This section searches for the biaxial strain in the (010) plane that gives MgCd3Te4 (Cm) a mean nearest-neighbour distance of 2.8042 Å, within 0.0020 Å, using PBEsol in GPAW 26.7.0. The workflow can run calculations only at -1.2, 0, +1.2 and +2.4 %.

We start at 0 % and obtain 2.7937 Å. The next run uses +2.4 %. It was chosen because the value so far is too low and because stretching a crystal usually moves its atoms apart. The result is 2.8136 Å. A straight line through the last two runs reaches the target at about +1.3 %. The nearest setting available is +1.2 %, which gives 2.8041 Å. That is close enough: 2.8041 Å at +1.2 %. The search is finished after three runs.